For ZrHf2Se4S2 (Cm), the pressure giving a volume per atom of 21.372 Å³, with a tolerance of 0.200 Å³, was searched for. The calculations were carried out at the PBE+D3(BJ) level using VASP. For this search, computations are limited to the settings 0, 2, 4 and 8 GPa.

A first calculation was made at 0 GPa, yielding 23.424 Å³. A value that is too high has been obtained up to this point. Since pressure lowers the volume per atom, the setting 4 GPa is selected next, and the result is 21.506 Å³. The tolerance is met, and the search is concluded with two runs in total.